**Screening crystals of three elements for a target effective hole mass**

Which of the 14 crystals of three elements reaches an effective hole mass of 0.85 mₑ, within 0.04 mₑ? We answer this by calculating candidates one at a time with PBEsol in GPAW. For each candidate, the minimum direct gap is known from previous calculations, as listed below.

| candidate | minimum direct gap (eV) |
|---|---|
| ZnSiO3 (R3c) | 3.7 |
| GaCuS2 (P6_3/mmc) | 1.1 |
| NbFeBi (half-Heusler) | 1.3 |
| NaInTe2 (I4/mcm) | 0.7 |
| Cs2PtS2 (Immm) | 1.6 |
| Li2PdH4 (I4/mmm) | 2.0 |
| ScAlO3 (R3c) | 4.8 |
| HgPbS2 (P3m1) | 0.9 |
| Si3CO8 (Cmmm) | 2.1 |
| CsCu2I3 (Cmcm) | 2.1 |
| Si2GeN4 (R3m) | 2.6 |
| Zn3CdTe4 (Cm) | 1.0 |
| GaBN2 (P3m1) | 3.3 |
| CdPbSe2 (Cm) | 1.2 |

We let earlier results guide the search. For crystals of three elements, those with a larger minimum direct gap have mostly shown a larger effective hole mass.

1. A first run for Zn3CdTe4 yields 0.18 mₑ.
2. Since the value is too low, we picked Si2GeN4, which has a larger minimum direct gap of 2.6 eV. The result is 0.84 mₑ.

That matches the target of 0.85 mₑ within the tolerance, and the search ends after two runs.